Here we search for the strain along [1-100] under uniaxial stress at which the minimum direct gap of InSe (R3m) equals 1.55 eV to within 0.01 eV, using evGW@r2SCAN in VASP 6.6.1. All calculations start from structures relaxed with HSE06+D3. The settings we can compute are limited to -3, -2, -1 and 0 %.

We start at -1 %, which gives 1.62 eV. We are above the target but do not yet know which way to go, so we also run at 0 %. That gives 1.55 eV. That is within the tolerance, so the search stops here.